We look for the strain along [111] under uniaxial stress that brings the volume per atom of Co (fcc) to 11.046 Å³, allowing a deviation of 0.005 Å³. Each run uses PBE in GPAW 26.7.0. Keep in mind that the crystal can be computed at 0, +0.5, +1 and +1.5 % only.

We start at 0 %. The result is 10.982 Å³. The value so far is too low. Since stretching a crystal usually gives it more volume, the next setting to try is +0.5 %, which gives 11.013 Å³. The linear estimate from the last two runs is about +1.03 %. The closest setting we can use is +1 %, and there the result is 11.045 Å³. Since this value lies within the tolerance, no further run is needed.

The runs described so far are summarised in the following table, in the order they were made.

```
strain (%)	volume per atom (Å³)
0	10.982
0.5	11.013
1	11.045
```